The goal is an effective electron mass of 0.44 mₑ for ZnPbI4 (P3m1), with a tolerance of 0.01 mₑ, and the setting we vary is the biaxial strain in the (0001) plane. Each run is a PBE+D3(BJ) calculation in GPAW. We can only run the calculation at a fixed set of settings, namely -2.4, -1.2, 0, +1.2 and +2.4 %.

Starting at 0 %, the result is 0.46 mₑ. That's too high, but one run doesn't tell us which way to go, so we try -2.4 % next. It gives 0.42 mₑ. A straight line through the last two results hits the target at roughly -1.2 %. The nearest setting to that is -1.2 %, which gives 0.44 mₑ. So the result falls within the tolerance, and the search is finished after three runs.